## Which of the crystals that contain oxygen reaches a target band gap

We search 11 crystals that contain oxygen for one with a band gap of 1.251 eV within 0.100 eV, calculating the band gap with PBE+D2 in Quantum ESPRESSO for one candidate at a time. Before these calculations, the crystal structures are relaxed with r2SCAN.

Each candidate's mean atomic mass, known in advance, appears in the table below.

| candidate | structure | mean atomic mass (u) |
|---|---|---|
| SiAs2O7 | P6_3/m | 29 |
| TiRu3O8 | Immm | 40 |
| Nb2O5 | I4/mmm | 38 |
| Ag2PdO2 | Immm | 71 |
| SiGeO4 | P2_1/c | 27 |
| Nb2O5 | Pbam | 38 |
| Nb2O5 | Pmmn | 38 |
| SiGe3O8 | C2/m | 31 |
| MgZnCdO3 | Cm | 42 |
| K3NaCr2O8 | P-3m1 | 27 |
| ScInCu2O4 | C2/m | 44 |

In earlier results for crystals that contain oxygen, the band gap is mostly smaller where the mean atomic mass is higher. This guides which candidate we examine next. A first calculation for Ag2PdO2 gives 0.000 eV. To bring the value up, we select ScInCu2O4, whose mean atomic mass of 44 u is lower, and obtain 1.187 eV. With this result, the search finds the crystal that matches the target of 1.251 eV.